**The strain along [001] under uniaxial stress at which BaTiO3 (P4mm) attains a given uniaxial stress**

At what strain along [001] under uniaxial stress does the uniaxial stress of BaTiO3 (P4mm) come to 0.28 GPa, within 0.06 GPa? This is settled by calculations with MACE-MPA-0 in MACE. Runs could be performed at -1, -0.5, +0.5 and +1 % and at no other settings.

The initial run at −1 % yields −0.67 GPa.

The result is too low, and because more stretching needs more tensile stress, the search moves to +0.5 %, where the value is 0.27 GPa. This lies within the tolerance, and the search ends after two runs.